Determination of the strain along [0001] under uniaxial stress at which B3Sb2N5 (R3m) attains a prescribed density

It is asked at which strain along [0001] under uniaxial stress the density of B3Sb2N5 (R3m) reaches 6.03 g/cm³, within 0.01 g/cm³. The question is answered by calculations with PBEsol in VASP. The settings open to calculation are restricted to -2, -1, 0, +1 and +2 %.

The search is begun at -2 %, where 6.19 g/cm³ is obtained. The value obtained so far is too high. Since stretching a crystal usually lowers its density, the next run is made at 0 %, which gives 6.08 g/cm³. If the last two runs are joined by a straight line, the target is reached at about +0.9 %. The nearest setting that can be used is +1 %, where the value is 6.03 g/cm³. This value lies within the tolerance of the target, so the search is concluded after three runs.

The complete set of runs discussed above is given in the table that follows, arranged in the order of execution.

```
strain (%),density (g/cm³)
-2,6.19
0,6.08
1,6.03
```